**The ionisation energy across films with (100) faces and how to locate a target value**

The task is to find, among 8 films with (100) faces, one whose ionisation energy is 7.586 eV to within 0.100 eV. Each candidate is calculated in turn with PBEsol+D3(BJ) in SIESTA 5.4.2. The structures used here had already been relaxed with another method, PBE.

Before starting, it helps to look at what is already known. The band gap of each candidate has been calculated before and is given below.

```
candidate       crystal structure    film  band gap (eV)
In2SeS2(100)                   C2  14.8 Å           0.50
GeSnO4(100)                Pmn2_1   9.3 Å           0.16
SiGeO4(100)                  Cmmm  12.3 Å           2.27
Zn5TeSeS3(100)               Imm2   8.0 Å           1.65
GaInO3(100)                  C2/m  19.4 Å           1.39
SnSiO4(100)               P-42_1m   6.8 Å           1.79
Cd5Te2Se3(100)               Imm2   9.0 Å           1.47
MgPbO2(100)                P4/nmm   8.0 Å           0.31
```

Earlier results for films with (100) faces show that those with a larger band gap mostly have a higher ionisation energy. We use this to guide the choice.

Our first calculation is for In2SeS2(100), with a result of 5.934 eV. That is too low, so we turn to a crystal with a larger band gap: Cd5Te2Se3(100), with 1.47 eV. It gives 5.624 eV. With Cd5Te2Se3(100), the result moved away from the target although the band gap pointed the other way. We take this into account and go on. To bring the result up, we pick a crystal with a larger band gap, namely SiGeO4(100) at 2.27 eV. The calculation gives 8.032 eV. Too high. We therefore choose SnSiO4(100), with a smaller band gap of 1.79 eV, and obtain 7.576 eV. This crystal is the one we were looking for, since its result lies within the tolerance of the target.